A search through crystals of space group Pmmm for a specific volume per atom

Out of 14 crystals of space group Pmmm, the goal is one with a volume per atom of 28.556 Å³, within 0.700 Å³. Candidates are calculated one after another with PBE in CP2K. The mean atomic mass is already known for every candidate, as listed below.

```
candidate,mean atomic mass (u)
ZrHfTi2Si4,59.7
TiCdH3F3,27.5
NbWO4,56.8
HfNbSi2,81.9
CoRu3Si8,48.9
TiNbW2O8,53.0
Hf2TiMoSi4,76.6
HfTi2MoSi4,60.3
Ti3WSi4,55.0
BaSrGa4,84.0
PdPtTe2,139.2
Si2GeSnO8,31.3
Zr2NbVSi4,54.8
CsPbICl2,107.6
```

What helps in picking candidates is that, for crystals of space group Pmmm, earlier results mostly pair a higher mean atomic mass with a larger volume per atom.

1. For CsPbICl2, the first one tried, the volume per atom is 43.261 Å³.
2. That is too high, so the next candidate should have a lower mean atomic mass: ZrHfTi2Si4, with 59.7 u. It gives 16.277 Å³.
3. Fitting a straight line to the last two results gives a mean atomic mass of about 81.5 u. The remaining candidate closest to that is HfNbSi2 (81.9 u), and it comes out at 16.722 Å³.
4. We are below the target, so I chose BaSrGa4, which has a higher mean atomic mass (84.0 u). The calculation gives 28.424 Å³.

So this crystal is the one, found after four runs.